Goal: among 12 crystals of four elements, find one with an effective electron mass of 0.35 mₑ within 0.02 mₑ. Each candidate is calculated in turn with PBE using VASP. Earlier calculations give the band gap of each candidate:

| candidate | band gap (eV) |
|---|---|
| BaAl4PbTe8 (P422) | 1.534 |
| Al2GaInSb4 (Pmm2) | 0.298 |
| MgSnC2N4 (C2/m) | 0.522 |
| AlGaCu2O4 (P2/m) | 1.280 |
| Mg3Cd4Te6Se (R3m) | 0.724 |
| Sr2HfTiO6 (P4/m) | 2.384 |
| NaLiCu2Te2 (P-3m1) | 0.821 |
| BaSr2Zr3O9 (P-3m1) | 3.251 |
| Al6Ga2P7N (Cm) | 0.598 |
| Sr2ZrTiO6 (Fm-3m) | 2.394 |
| ZrHf2Pb3O9 (Cmm2) | 2.245 |
| BaSrCl2F2 (R-3m) | 3.880 |

The choice is guided by earlier results for crystals of four elements: where the band gap is larger, the effective electron mass is mostly larger too.

For NaLiCu2Te2, the first candidate, the effective electron mass is 0.12 mₑ.

Below target, so the search moves to a larger band gap: BaAl4PbTe8 at 1.534 eV gives 0.30 mₑ.

Since the result falls short of the target, Sr2HfTiO6 follows, with a larger band gap of 2.384 eV, and yields 0.71 mₑ.

With the value too high, ZrHf2Pb3O9 is tried next for its smaller band gap of 2.245 eV. Result: 0.34 mₑ.

The search ends here, after four runs: this crystal meets the target, 0.35 mₑ.